SiO2 (rutile): finding the strain along [001] under uniaxial stress that gives the wanted mean nearest-neighbour distance

The question here is which strain along [001] under uniaxial stress gives SiO2 (rutile) a mean nearest-neighbour distance of 1.801 Å, within 0.001 Å. I calculated it with PET-OMat-S in UPET. The only settings available for runs are 0, +1, +2 and +3 %.

I started at 0 %, which gives 1.774 Å.
The result so far is too low. Since stretching a crystal usually moves its atoms apart, I moved to +2 %, which gives 1.792 Å.
The linear estimate from the last two points is about +3.0 %. I ran the closest available setting, +3 %, and got 1.801 Å.
The target of 1.801 Å is met within the tolerance, and the search stops.

Here are all the runs described above, in the order I made them.

```
strain (%)	mean nearest-neighbour distance (Å)
0	1.774
2	1.792
3	1.801
```